Using PBE in Quantum ESPRESSO 7.5, we looked for the pressure at which the lattice parameter c of CdAu2Pt2Ge (P-6m2) comes to 5.5789 Å, allowing a deviation of 0.0040 Å. The available runs are restricted to 0, 1.5, 3 and 4.5 GPa, and intermediate settings were not computed.

We started at 4.5 GPa, which gives 5.5709 Å. It is known that pressure usually shortens the lattice parameters. As the value so far is too low, the search turned to 3 GPa, where the result was 5.5899 Å. Between the neighbouring settings 3 GPa and 4.5 GPa the result crosses the target of 5.5789 Å, but neither lies within the tolerance, so no available setting fits. Of the two, 4.5 GPa comes closest with 5.5709 Å, and a linear estimate puts the target at about 3.9 GPa.